At which strain along [110] under uniaxial stress the maximum zone-centre phonon frequency without LO shift of InP (zinc blende) comes to 289.6 cm⁻¹, within 0.4 cm⁻¹, is settled here by calculations with PET-OMat-S in UPET. Within this work, runs are possible at -3, -2, -1 and 0 % and at no other settings.

With 0 % as the first setting, the result is 283.8 cm⁻¹.
Because the opening run already used the outermost setting and came out too low, the search could move in one direction only. The next run used -1 %, with the result 286.6 cm⁻¹.
According to a linear estimate from the last two runs, the target lies near -2.1 %. The closest available setting, -2 %, gives 289.4 cm⁻¹.
The tolerance is satisfied at this point, which concludes the search.